The question for SiGe3 (R-3m) is at which biaxial strain in the (0001) plane its mean nearest-neighbour distance reaches 2.4197 Å, within 0.0009 Å. I am answering it with r2SCAN calculations in VASP. For this question I am limited to the settings 0, +0.5, +1 and +1.5 %, and I cannot place runs between them.

I started at 0 %, which gives 2.4133 Å. The value so far was too low. Since stretching a crystal usually moves its atoms apart, I moved to +1 %, on the side this points to, and obtained 2.4263 Å.

Drawing a straight line through the last two results, I estimate the target at roughly +0.49 %. I ran the closest available setting, +0.5 %, and got 2.4198 Å. With that, the target of 2.4197 Å is met within the tolerance, after three runs in total.